Which of 14 crystals that contain tin has a minimum direct gap of 1.990 eV (tolerance 0.060 eV)? Candidates are evaluated sequentially with PBE in GPAW 26.7.0. All structures had been relaxed with rev-vdW-DF2 prior to these calculations.

Known values of mean atomic mass for all candidates are as follows.

```
candidate            mean atomic mass (u)
Sn2O3 (Cmcm)                        57.08
Sn2SbS2Br3 (Cmc2_1)                 82.88
Sn2SeS3 (P3m1)                      68.76
ZnSn7O8 (Cm)                        64.02
Sn4Se3S (Pm)                        92.98
CuSn2SbF8 (P4mm)                    47.89
SnPbO2 (P4mm)                       89.48
MgSnO2 (Imma)                       43.75
CdSn3O4 (Cm)                        66.57
GeSnO2 (Cmc2_1)                     55.83
SnPbTeS (R3m)                      121.39
GeSnTeSe (Pmc2_1)                   99.48
Sn4SeS3 (Imm2)                      81.25
GeSnSe2 (Pma2)                      87.32
```

Candidates are ordered using a trend found earlier for crystals that contain tin, in which a higher mean atomic mass mostly goes with a smaller minimum direct gap.

The first calculation, for Sn2O3, yields 1.767 eV.

The result is too low. Next is a crystal with a lower mean atomic mass: CuSn2SbF8, with 47.89 u. It gives 1.671 eV.

The rule of thumb fails for CuSn2SbF8, showing that mean atomic mass is an incomplete guide. Further candidates are evaluated. As the result is below the target, MgSnO2 was chosen next for its lower mean atomic mass (43.75 u). This gives 1.973 eV.

With this result, the crystal matching the target of 1.990 eV is found.